**Searching crystals that contain tellurium for a given effective hole mass**

Which of 10 crystals that contain tellurium has an effective hole mass of 0.273 mₑ, within 0.040 mₑ? Candidates are calculated one by one with LDA (VWN) in FLEUR. Geometries were taken from rev-vdW-DF2 relaxations done before these calculations. Candidates and their minimum direct gap, from earlier calculations:

```
candidate,minimum direct gap (eV)
GeSnTeSe (P2_1/m),0.4
Ge4TeSeS2 (Pm),0.7
WTe2 (P6_3/mmc),1.0
ScGe2SbTe5 (P3m1),0.4
GeBi4Te7 (P-3m1),0.4
Ge2TeS (R3m),0.6
LaTeCl (P6_3mc),2.2
MoTeSe (P6_3mc),1.2
Sc4GeTe7 (P-3m1),1.0
GeSnTeS (R3m),0.3
```

The choice rests on earlier results for crystals that contain tellurium. There, the effective hole mass is mostly larger where the minimum direct gap is larger.

Starting with Sc4GeTe7 gives 0.392 mₑ. Above target, so Ge4TeSeS2 is chosen for its smaller minimum direct gap of 0.7 eV. It yields 0.298 mₑ. With this result, the crystal sought is identified.